## Maximum zone-centre phonon frequency without LO shift as a selection criterion for crystals of space group R32

The aim is to identify which of 14 crystals of space group R32 has a maximum zone-centre phonon frequency without LO shift of 686.0 cm⁻¹ within 20.0 cm⁻¹. Candidates are calculated one after another with PET-OMat-S in UPET 0.3.1. Earlier calculations provide the volume per atom for each candidate. These values are collected below.

```
candidate  volume per atom (Å³)
SrTiBi2O6                16.820
Co3Au3O8                 12.532
Al5Mo                    15.424
TaNb5C6                  13.389
LaAl2FeO6                10.455
V2In3As3                 20.275
Mn3Fe8Co                 10.277
SrHfFe2O6                11.839
V2Ga3As3                 16.934
AlAu5                    17.453
V2Al3As3                 15.894
HfFe2PbO6                12.041
Ta5Mo3                   17.624
Cr3Mo3Pb2                16.350
```

Candidates are selected using a trend found in earlier results for crystals of space group R32: those with a larger volume per atom mostly have a lower maximum zone-centre phonon frequency without LO shift. The first candidate is TaNb5C6, for which a maximum zone-centre phonon frequency without LO shift of 640.8 cm⁻¹ is obtained. A smaller volume per atom is sought in the next candidate because the last result lies below the target. This leads to Co3Au3O8, with 12.532 Å³, which gives 619.8 cm⁻¹. Contrary to expectation, Co3Au3O8 gives a value further from the target. This indicates that the volume per atom is not all that counts, and further candidates are considered. A smaller volume per atom is sought in the next candidate because the last result lies below the target. This leads to SrHfFe2O6, with 11.839 Å³, which gives 699.7 cm⁻¹. This is within the tolerance around the target of 686.0 cm⁻¹, so this crystal is the one sought. The search is ended after three runs.